Using LDA in CP2K, I vary the strain along [111] under uniaxial stress until the Fermi velocity of Mn2CdHg (Heusler) is 4.47 ×10⁵ m/s to within 0.01 ×10⁵ m/s. All geometries come from an earlier relaxation with PBE. The settings open to me are -2.4, -1.2, 0, +1.2 and +2.4 %, and nothing else.

The first run, at 0 %, gives 4.52 ×10⁵ m/s.

Above target. One run is not enough to choose a direction, so next is +1.2 %, giving 4.53 ×10⁵ m/s.

The last step went the wrong way, so I went to -1.2 %, on the other side. It gives 4.47 ×10⁵ m/s.

That matches 4.47 ×10⁵ m/s within tolerance. Done.